Calculations with PBE in the unnamed code were run on one candidate at a time to find which of 8 crystals of space group Cc that contain oxygen had a density of 4.5 g/cm³, within 0.1 g/cm³. The table below gives the known mean atomic mass of each candidate.

```
candidate,mean atomic mass (u)
W2CO,98.92
Lu4NbGaO10,63.91
Li2CrO3,18.98
GaCuSiO4,32.19
Lu4NbInO10,66.72
Li2VO3,18.80
ZrTiN2O,36.62
Lu4NbAlO10,61.23
```

In earlier results for crystals of space group Cc that contain oxygen, a higher density was mostly found where the mean atomic mass was higher. This trend guided the search. The first candidate was W2CO, with a density of 15.3 g/cm³. Being too high, the value called for a crystal with a lower mean atomic mass. Li2CrO3, at 18.98 u, was chosen and gave 3.8 g/cm³. To bring the value up toward the target, GaCuSiO4 was taken next for its higher mean atomic mass of 32.19 u. The result was 4.5 g/cm³. This crystal was within the tolerance of the target, and the search ended after three runs.